Finding a crystal with a given minimum direct gap among crystals that contain aluminium

Our task is to find a crystal. It should have a minimum direct gap of 3.12 eV, within 0.20 eV. The candidates are 12 crystals that contain aluminium, and we calculate them one by one with PBE in GPAW. The crystal structures were relaxed before these calculations. This was done with another method, PBEsol. We already know the mean atomic mass of each candidate. They are shown in the table below.

```
candidate     structure  mean atomic mass (u)
Al6Sb2AsP3           Pm                    48
Sc2AlGaCd2O8         Pm                    39
ScAl3O6              Cm                    22
YScAl2O6             R3                    28
Al2InN3           I-4m2                    35
Al5GaAs6           P3m1                    55
Al2O3              R-3c                    20
ScAlCu2O4          C2/m                    33
AlGa5As6           Pmm2                    69
LuAlO3            P-3m1                    50
YSc2Al3N6            Cm                    29
ScAl3Cd2O8         R-3m                    34
```

For crystals that contain aluminium, a higher mean atomic mass mostly goes with a smaller minimum direct gap. Earlier results show this. It helps us pick the next candidate. The first candidate is AlGa5As6. Its minimum direct gap comes out as 0.74 eV. The value lies below the target. The next candidate should have a lower mean atomic mass. LuAlO3 has 50 u, and it gives 3.18 eV. This crystal fits. The search is over.